Finding the strain along [001] under uniaxial stress that gives Fe2NiRu (P4/mmm) a chosen net spin moment per atom

For Fe2NiRu (P4/mmm), the question is which strain along [001] under uniaxial stress brings the net spin moment per atom to 1.96 μB within 0.01 μB. Calculations with r2SCAN in the unnamed plane-wave code were used to find out. Prior to the calculations reported here, each structure was relaxed with PBEsol. The calculations were limited to the settings 0, +1, +2 and +3 %. Any answer therefore refers to one of these values rather than to a point in between.

A first run was made at 0 %, and the result is 1.87 μB.

The first run used the setting at one end of the available range, and the value it gave was too low. This meant that only the settings on one side of it were left to try, so the next run used +2 %, which gave 1.93 μB.

A linear estimate from the last two runs puts the target at roughly +3.0 %, so the next run was at +3 %, the closest setting available. It gives 1.96 μB.

This is close enough to 1.96 μB to meet the tolerance, and so the search ended.